A search among crystals that contain gallium for a chosen volume per atom

This section describes a search among 9 crystals that contain gallium for a volume per atom of 17.5 Å³, allowing 0.7 Å³. Candidates are calculated one at a time with PBE in VASP.

Before the search begins, the mean atomic mass is known for all candidates. The values are listed below.

| candidate | structure | mean atomic mass (u) |
|---|---|---|
| Ga3Fe | P4_2/mnm | 66.3 |
| AlGa2In2Sb5 | R3m | 100.5 |
| Ga2HgSe4 | I-4 | 93.7 |
| GaCoPd | Pnma | 78.4 |
| Sc3GaN4 | I4/mmm | 32.6 |
| HfGa6W | C2/m | 97.6 |
| GaSbAsN | Pm | 70.1 |
| ScGa3In2N6 | Cm | 47.3 |
| AlGa2InSb4 | P1 | 96.0 |

Among crystals that contain gallium, a higher mean atomic mass mostly goes with a larger volume per atom, as earlier results show. This tells us which candidates to try first.

The search opens with Ga2HgSe4, which gives 27.2 Å³.

Since the value is too high, we choose GaSbAsN, which has a lower mean atomic mass of 70.1 u. The calculation yields 20.2 Å³.

The linear estimate from the last two results is a mean atomic mass of about 61.0 u. Among the remaining crystals, Ga3Fe, with 66.3 u, is nearest, and its value is 16.1 Å³.

The outcome of this search is negative. Judging from the values already obtained and from the rule that guided the choice of candidates, the crystal sought would have a mean atomic mass somewhere between 66.3 u and 70.1 u. Among the candidates not yet tried, there is none in this range. The closest value we obtained was 16.1 Å³, for Ga3Fe.